# Which of the crystals that contain barium has the wanted shear modulus

This entry searches 9 crystals that contain barium for one with a shear modulus of 84 GPa, allowing 2 GPa. I calculate candidates in turn with PBEsol, using VASP. Below, the candidates are listed with their volume per atom, taken from earlier calculations.

```
candidate	structure	volume per atom (Å³)
BaAuAs	P-6m2	26.567
BaSn2PbO6	Pmm2	13.957
BaS2	C2/c	28.241
BaCuF3	cubic perovskite	14.715
BaSrLi2P2	Imm2	23.172
Ba2TiO4	I4/mmm	15.161
BaIF	P4/nmm	28.171
RbBa2PCl2	P-6m2	34.735
BaNa4S2Cl2	P4/mmm	29.526
```

The choice is guided by earlier results for crystals that contain barium. In these, crystals with a larger volume per atom mostly have a lower shear modulus.

First candidate: BaAuAs, with a shear modulus of 32 GPa. The result is below the target. I turn to a crystal with a smaller volume per atom, BaSn2PbO6 (13.957 Å³), which gives 83 GPa. With this, the crystal that meets the target of 84 GPa is found, and the search ends.